Sought among 10 crystals that contain tin: a transverse speed of sound of 1.800 km/s, within 0.060 km/s. Candidates are calculated one at a time with MACE-MPA-0 in MACE.

Known volumes per atom of the candidates, taken from earlier calculations, are listed below.

```
candidate   structure  volume per atom (Å³)
SnPbP2           P2/c                26.824
Si7Ge8Sn           Cm                22.490
Ge3Sn2Te5        C2/m                29.210
NiAu2PdSn4      P-3m1                21.282
CdCu2SnO4        C2/m                14.747
PtSn2        fluorite                23.523
Cd2SnO4        spinel                14.401
BaSrZrSnO6   P4_2/mmc                14.683
Cr3Fe3Sn2       P-6m2                14.107
Pd5Sn             R32                16.207
```

Previous results for crystals that contain tin mostly pair a larger volume per atom with a lower transverse speed of sound, and candidates are chosen accordingly.

Candidate 1 is Cr3Fe3Sn2, with a transverse speed of sound of 2.526 km/s. Above the target, so a larger volume per atom is tried next. NiAu2PdSn4, at 21.282 Å³, gives 1.651 km/s. Since the target is undershot, the next candidate is CdCu2SnO4, whose volume per atom is smaller at 14.747 Å³, and it returns 2.250 km/s. The value is above the target, so the next candidate has a larger volume per atom. This is Pd5Sn (16.207 Å³), which gives 1.824 km/s. This crystal is the one looked for, and the search ends here.